Candidates are taken from 14 films that contain oxygen and calculated one by one with the unnamed code at the r2SCAN level, until one has an ionisation energy within 0.2 eV of 7.0 eV.

The table lists the mean nearest-neighbour distance of every candidate, taken from earlier calculations.

```
candidate      crystal structure                    film  mean nearest-neighbour distance (Å)
Y10S2O13(100)                  –  11 Å, S at the surface                                 2.24
MgSiO3(001)                 C2/m                  22.2 Å                                 1.69
MgZnO2(10-10)               R-3m                   5.2 Å                                 1.91
ZrTiO4(110)                 C2/m                   3.7 Å                                 1.86
Si2N2O(110)               Cmc2_1                  18.8 Å                                 1.65
InCuO2(11-20)               P3m1                   5.2 Å                                 1.97
ScVO4(001)                I4_1/a                   5.3 Å                                 1.77
InCu3O2(0001)               R-3m                  13.0 Å                                 1.93
SrTiO3(100)               I4/mcm                   5.6 Å                                 1.96
In2CO(11-20)                P3m1                   3.7 Å                                 2.09
PaYO4(110)              I4_1/amd                   5.7 Å                                 2.17
SiGeO4(100)                 P2_1                  13.0 Å                                 1.63
LiNbO2(11-20)           P6_3/mmc                   5.7 Å                                 1.97
V2O5(100)                   Pmmn                   5.3 Å                                 1.66
```

Among films that contain oxygen, a larger mean nearest-neighbour distance has mostly gone with a lower ionisation energy in earlier results, and the search uses this. First calculated: InCu3O2(0001), with an ionisation energy of 4.4 eV. The result falls short of the target. The next choice, SiGeO4(100), has a smaller mean nearest-neighbour distance of 1.63 Å and gives 7.2 eV. The crystal sought has been found, after two runs.